Calculations with MACE-MPA-0 in MACE are used to search 9 crystals of space group R3m for a maximum zone-centre phonon frequency without LO shift of 186.5 cm⁻¹, within 20.0 cm⁻¹. One candidate is calculated at a time. The table below lists the known mean atomic mass for each candidate.

```
candidate,mean atomic mass (u)
GaIn4Sb5,113.8
TiTaC,80.3
In4SiPb,115.8
In2BiSb,140.1
Sn4SeS7,64.9
Cu4SnAs10,74.8
Al2CS,24.5
Si9Ge5,44.0
LiAlTe2,72.3
```

Within crystals of space group R3m, earlier results show a lower maximum zone-centre phonon frequency without LO shift for most of those with a higher mean atomic mass. This serves as a guide in choosing among the candidates.

The first candidate is Sn4SeS7, whose maximum zone-centre phonon frequency without LO shift comes out as 309.6 cm⁻¹. With the result too high, a candidate with a higher mean atomic mass is selected, namely TiTaC at 80.3 u. It yields 551.3 cm⁻¹. Against the expected tendency, TiTaC gives a result further from the target. The mean atomic mass evidently does not determine the outcome on its own, and the search proceeds. Since the result exceeds the target, the next candidate should have a higher mean atomic mass. This is In2BiSb (140.1 u), which gives 162.0 cm⁻¹. With the result too low, a candidate with a lower mean atomic mass is selected, namely In4SiPb at 115.8 u. It yields 175.7 cm⁻¹. The search is therefore complete, with this crystal as the result after four runs.